Screening crystals of space group P4mm by Fermi velocity

The search covers 17 crystals of space group P4mm and looks for a Fermi velocity of 3.94 ×10⁵ m/s ± 0.06 ×10⁵ m/s. Each candidate gets its own LDA calculation in Quantum ESPRESSO. All structures were relaxed with PBEsol before these calculations. The following list shows the mean atomic mass, known for all candidates.

| candidate | mean atomic mass (u) |
|---|---|
| Nb2CuRu | 87.61 |
| NiPtSi2 | 77.49 |
| AlCoCu2 | 53.25 |
| Ta2CuRu | 131.63 |
| Ti2CuRu | 65.09 |
| MnFeNiPt | 91.14 |
| TiCoCu2 | 58.47 |
| AlCoCuRu | 62.63 |
| ScVMnCo | 52.44 |
| CoCu2Mo | 70.49 |
| ScMnCoMo | 63.69 |
| CuRuMo2 | 89.13 |
| TiAlCoNi | 48.12 |
| ScZrMnCo | 62.51 |
| TiAlCoCu | 49.33 |
| ScNbMnCo | 62.93 |
| CdCoIrSi | 97.91 |

Earlier results on crystals of space group P4mm guide the selection. Where the mean atomic mass is higher, the Fermi velocity is mostly higher as well.

The search begins with ScVMnCo, whose Fermi velocity is 2.35 ×10⁵ m/s. The result stays under the target. The next candidate, MnFeNiPt, has a higher mean atomic mass (91.14 u) and gives 3.08 ×10⁵ m/s. The value is too low. Next comes CdCoIrSi, with a higher mean atomic mass of 97.91 u, and it gives 3.77 ×10⁵ m/s. Since the value is too low, we choose Ta2CuRu, whose mean atomic mass is higher at 131.63 u. Its result is 3.93 ×10⁵ m/s. The search stops at Ta2CuRu: its value of 3.93 ×10⁵ m/s meets the target.